Using the unnamed code with LDA, we search for the volume per atom that brings the pressure of Cd (fcc) to 3.3 GPa within 0.9 GPa. Calculations are available only at 17.562, 18.36, 19.159, 19.957, 20.297, 21.553 and 21.827 Å³.

We begin at 18.36 Å³ and obtain 7.4 GPa. Because a smaller volume means a higher pressure, a value that is too high points to 19.159 Å³. It gives 3.2 GPa. The result lies within tolerance, so the search stops after two runs.